**The uniaxial stress of HfW2 (cubic Laves) as a function of strain along [111] under uniaxial stress**

This brief looks for the strain along [111] under uniaxial stress at which HfW2 (cubic Laves) has a uniaxial stress of -1.44 GPa, to within 0.30 GPa. The calculations use PBE and are run with Quantum ESPRESSO. For reference, the available settings are -1, -0.5, +0.5 and +1 %, and no others.

The search starts at +0.5 %, with a result of 1.34 GPa.

It is known that more stretching needs more tensile stress. With the current value too high, the next setting to try is -1 %, which yields -2.72 GPa.

From the last two runs, a linear estimate gives roughly -0.53 %. The next run is at -0.5 %, the nearest available setting, with a result of -1.35 GPa.

That is close enough to the target of -1.44 GPa, and the search stops here.